Among 11 films that contain cadmium, we seek one with a minimum direct gap of 4.17 eV to within 0.05 eV, calculating the minimum direct gap with r2SCAN in GPAW 26.7.0 for one candidate at a time.

Earlier calculations provide the mean nearest-neighbour distance for every candidate, as summarised in the following table.

| candidate | crystal structure | film | mean nearest-neighbour distance (Å) |
|---|---|---|---|
| CdHgTeS(11-20) | P3m1 | 6.6 Å | 2.5617 |
| ZnCdTe2(11-20) | P3m1 | 4.4 Å | 2.6130 |
| CdTe(11-20) | wurtzite | 13.8 Å | 2.7922 |
| MgCdSeS(11-20) | P3m1 | 6.3 Å | 2.4558 |
| Cd2SeS(100) | Pmn2_1 | 4.2 Å | 2.4941 |
| ZnCdSeS(010) | Pmc2_1 | 14.1 Å | 2.4123 |
| ZnCd2TeSe2(11-20) | P3m1 | 6.6 Å | 2.5356 |
| CdF2(111) | fluorite | 9.3 Å | 2.3345 |
| Cd3Se2S(100) | I-4m2 | 4.3 Å | 2.5205 |
| CdPbSeS(11-20) | P3m1 | 8.1 Å | 2.6241 |
| MgCdHgTe3(010) | Imm2 | 9.2 Å | 2.7727 |

The choice of candidates is guided by the observation, from earlier results for films that contain cadmium, that a larger mean nearest-neighbour distance tends to coincide with a smaller minimum direct gap.

ZnCdTe2(11-20) is calculated first and gives 2.87 eV. The result is below the target, so CdF2(111), with a smaller mean nearest-neighbour distance of 2.3345 Å, is calculated next and gives 4.14 eV. The target is reproduced within the tolerance, and this crystal is accordingly selected.